It is to be determined at which strain along [0001] under uniaxial stress a band gap of 2.390 eV ± 0.008 eV is obtained for ZnCdSiGeO6 (R3). PBEsol calculations are run in VASP for this. Runs may be carried out at 0, +1, +2 and +3 %, and at no other settings.

The search is started at 0 %, where 2.439 eV results. Too high a value was returned by the first run, made at an extreme setting. This left settings on a single side, of which +2 % was taken next. It gave 2.326 eV.

The linear estimate from the last two runs is about +0.9 %. At +1 %, the closest setting available, 2.385 eV is obtained. This result is accepted, as it falls within the tolerance of the target. The search required three runs.